At which biaxial strain in the (0001) plane does the volume per atom of MgNi2Te3 (P6_322) reach 20.349 Å³, within 0.020 Å³? We answer this with calculations using HISS in the unnamed code. For this question, the set of allowed settings is fixed: -1.6, -0.8, 0, +0.8 and +1.6 %.

At 0 %, the first run gives 20.396 Å³. At this point the result is too high. It is known that stretching a crystal usually gives it more volume. Applying this, the next setting is -1.6 %, and the run gives 20.171 Å³. The target is between what -1.6 % and 0 % give. The next setting, -0.8 %, lies between them and gives 20.279 Å³. No available setting meets the tolerance. The settings -0.8 % and 0 % are neighbours, and the target of 20.349 Å³ falls between their results. Of these, 0 % comes closest, with 20.396 Å³. Linear interpolation between them places the target at about -0.32 %.